Out of 8 crystals that contain indium, the aim was to find one with an effective hole mass of 0.45 mₑ, allowing 0.02 mₑ. Candidates were calculated one after another with LDA in CP2K. The structures used here had first been relaxed with a different method, PBE. Earlier calculations had given the band gap for every candidate. These values are collected in the following table.

| candidate | structure | band gap (eV) |
|---|---|---|
| Y2ScInN4 | Cm | 0.9 |
| AlIn5P6 | Pm | 0.5 |
| Al3GaIn4N8 | Cm | 0.7 |
| Al2Ga3InAs6 | C2 | 0.3 |
| Y3Sc2InN6 | Cm | 0.5 |
| Al3In4BN8 | Cm | 0.8 |
| Y2Sc2AlIn3N8 | P2 | 1.0 |
| Sc2AlIn2BN6 | Cm | 1.3 |

Earlier data on crystals that contain indium showed a larger band gap mostly paired with a larger effective hole mass. The next candidate was chosen with this in mind.

We began with Al2Ga3InAs6 and obtained 0.06 mₑ. The last value fell short of the target, so AlIn5P6, with its larger band gap of 0.5 eV, was calculated next, giving 0.12 mₑ. The value lay below the target, so the search moved to a larger band gap. For Al3In4BN8, with 0.8 eV, the calculation gave 0.44 mₑ. The result was within the tolerance of the target, which identified this crystal as the one sought.